At which share of Ge replaced by Sn does SiGe3O8 (C2) reach a band gap of 3.605 eV, within 0.070 eV? We settle this with PBE calculations done in VASP. Only the settings 0, 33.3, 66.7 and 100 % are available for runs.

Our first calculation was done at 33.3 %. It gives 2.842 eV. The value is below the target. With only one point we cannot yet see the direction, so the next run was at 100 %, giving 2.207 eV. The last step went the wrong way, so the next run is at 0 %, on the other side. It gives 3.613 eV. The value is within the tolerance, and we stopped the search at this point, after three runs in total. Between the runs, an interpolation suggests that 3.605 eV would be hit at about 0.3 %.

The table below lists all runs described above, in the order in which they were made.

```
share replaced (%)  band gap (eV)
33.3                        2.842
100                         2.207
0                           3.613
```